This search concerns ZrTaCN (P4/mmm). We want the strain along [001] under uniaxial stress at which its volume per atom is 11.759 Å³, within 0.010 Å³. All runs use r2SCAN in VASP 6.6.1. The available settings are -0.8, 0, +0.8 and +1.6 %. No other values can be used.

Run 1 is at 0 %. We get 11.621 Å³. The value so far is too low. Since stretching a crystal usually gives it more volume, we move to +0.8 %. It gives 11.688 Å³. A straight line through the last two runs reaches the target at about +1.65 %. The nearest available setting is +1.6 %. It gives 11.756 Å³. This lies within the tolerance. The search took three runs.